Question: which of 10 crystals of space group Pmmm that contain gold has a transverse speed of sound of 2.47 km/s, within 0.04 km/s? The transverse speed of sound is calculated with PET-OMat-S in UPET, one candidate at a time.

The following table gives the mean atomic mass, known beforehand, for every candidate.

```
candidate   mean atomic mass (u)
CuAgAuSn                   121.8
InCuAu2                    143.1
Fe2CoAu                     91.9
InNiAu2                    141.9
Ni3Au                       93.3
MnAlNiAu                    84.4
Ni2AuIr                    126.6
Mn2AlAu                     83.5
InAu2Pd                    153.8
CuAuPd4Sn2                 115.5
```

Among crystals of space group Pmmm that contain gold, a higher mean atomic mass mostly goes with a lower transverse speed of sound, according to earlier results. The choice of the next candidate follows this trend. The search begins with CuAuPd4Sn2, for which the calculated transverse speed of sound is 1.77 km/s. This is too low, so a crystal with a lower mean atomic mass is next: Mn2AlAu, with a mean atomic mass of 83.5 u. It gives 2.44 km/s. With 2.44 km/s, Mn2AlAu lies within the tolerance. The search ends after two runs.